## Search among crystals that contain tin by volume per atom

Among 8 crystals that contain tin, a crystal with a volume per atom of 21.760 Å³ within 0.400 Å³ is sought. The volume per atom is calculated for one candidate at a time, with PBEsol in VASP. For every candidate, the mean atomic mass is available in advance, as listed here.

```json
[
  {"candidate": "Si5Sn2", "structure": "R3m", "mean atomic mass (u)": 54},
  {"candidate": "NiCu2PdSn4", "structure": "P-3m1", "mean atomic mass (u)": 96},
  {"candidate": "OsSnS", "structure": "Pmn2_1", "mean atomic mass (u)": 114},
  {"candidate": "Sn4TeSe2S", "structure": "Pmm2", "mean atomic mass (u)": 99},
  {"candidate": "CaSn2O5", "structure": "C2/c", "mean atomic mass (u)": 45},
  {"candidate": "NbSi5SnC5", "structure": "Pm", "mean atomic mass (u)": 34},
  {"candidate": "Ba2Zr4SnPbO12", "structure": "Amm2", "mean atomic mass (u)": 58},
  {"candidate": "GeSn2O3", "structure": "P2_1/m", "mean atomic mass (u)": 60}
]
```

For crystals that contain tin, earlier results indicate that the volume per atom is mostly larger where the mean atomic mass is higher. Candidates are chosen accordingly.

The first candidate is NbSi5SnC5, with a calculated volume per atom of 13.556 Å³. With the result too low, Sn4TeSe2S is calculated next, as its mean atomic mass of 99 u is higher. The value obtained is 26.989 Å³. With the result too high, Ba2Zr4SnPbO12 is calculated next, as its mean atomic mass of 58 u is lower. The value obtained is 14.434 Å³. A higher mean atomic mass is sought because the last value is too low. The candidate NiCu2PdSn4 (96 u) is taken and gives 18.221 Å³. From the results so far and the rule guiding the search, a mean atomic mass between 96 u and 99 u is indicated for the wanted crystal. No untried candidate falls in this range, and the search is ended after four runs. The closest result was obtained for NiCu2PdSn4, with 18.221 Å³.